Runs with r2SCAN in VASP were used to locate the biaxial strain in the (0001) plane at which the density of Nb3MoN4 (P-6m2) equals 8.445 g/cm³ to within 0.009 g/cm³. Runs are restricted to the following settings: 0, +0.5, +1 and +1.5 %.

Starting at 0 %, the result is 8.507 g/cm³. So far the value is too high. The next setting follows from the fact that stretching a crystal usually lowers its density, which points to +1 %. Its result is 8.386 g/cm³.

Linearly, the last two runs point to about +0.51 %. The nearest setting is +0.5 %, and the calculation there gives 8.446 g/cm³. That meets the target within the tolerance, and the search ends there.

Below is each run in turn, in the same order as in the text above.

| strain (%) | density (g/cm³) |
|---|---|
| 0 | 8.507 |
| 1 | 8.386 |
| 0.5 | 8.446 |